Finding the biaxial strain in the (11-20) plane at which Mg4Cd3Se3S4 (R3m) reaches a set volume per atom

Goal: the biaxial strain in the (11-20) plane at which the volume per atom of Mg4Cd3Se3S4 (R3m) reaches 26.7 Å³, within 0.1 Å³. Calculations use PET-OMat-S in UPET 0.3.1. Calculations can be done for -2.4, -1.2, 0, +1.2 and +2.4 % and for no other settings.

The first run is at 0 %. It gives 26.0 Å³. Stretching a crystal usually gives it more volume. The value so far is too low. So +1.2 % is tried next. It gives 26.3 Å³. By a straight line through the last two results, the target lies near +2.8 %. +2.4 % is the closest setting available. It yields 26.7 Å³. The value is within the tolerance. The target was 26.7 Å³. Runs made: three runs.

Below is the full list of runs, kept in the order they were made.

```
strain (%)  volume per atom (Å³)
0                           26.0
1.2                         26.3
2.4                         26.7
```